**Finding the biaxial strain in the (001) plane that gives Si3Ge3N8 (C2) a chosen volume per atom**

Our target is a volume per atom of 10.433 Å³ for Si3Ge3N8 (C2), with a tolerance of 0.040 Å³. The setting we vary is the biaxial strain in the (001) plane, and each run uses PBEsol in VASP 6.6.1. Calculations are available only at the following settings: -3, -1.5, 0, +1.5 and +3 %.

We start at -3 % and obtain 9.981 Å³.

The current value is too low. Since stretching a crystal usually gives it more volume, the next setting has to lie on the side that corrects this, which is 0 %. It gives 10.422 Å³.

With that, the target is reached within the tolerance and the workflow stops.